For Mg2SiO4 (P-3m1), the minimum direct gap should be 6.53 eV, within 0.01 eV. Which strain along [0001] under uniaxial stress gives this? HSE06@PBE calculations in GPAW are used to find out. Relaxation of the structures was done earlier, with PBEsol. Runs are possible only at -1, 0, +1 and +2 %.

First run: 0 %. Result: 6.60 eV. Too high, and one run gives no direction. A second run follows at -1 %. It gives 6.66 eV. From the last two runs, a straight line puts the target at about +1.2 %. The nearest setting is +1 %. There we get 6.53 eV. Result: +1 % gives 6.53 eV. This is close enough to 6.53 eV. In total, three runs were made.